The band gap of TiO2 (I4_1/amd) as a function of strain along [110] under uniaxial stress, with a search for a target value

Here I determine, with SCAN calculations in VASP, the strain along [110] under uniaxial stress at which TiO2 (I4_1/amd) has a band gap of 2.59 eV within 0.01 eV. Only the settings -2, -1, 0, +1 and +2 % can be calculated here.

I start at 0 %, which gives 2.54 eV. This is below the target, and one run does not show which way to move. A second run at +1 % gives 2.50 eV. The last two runs, joined by a straight line, point to about −1.2 %. I take −1 % as the nearest setting and obtain 2.57 eV. A linear estimate from the last two runs puts the target near −1.6 %, so I run at −2 %, the closest available setting. It gives 2.59 eV. That is close enough to the target of 2.59 eV, and the search ends here.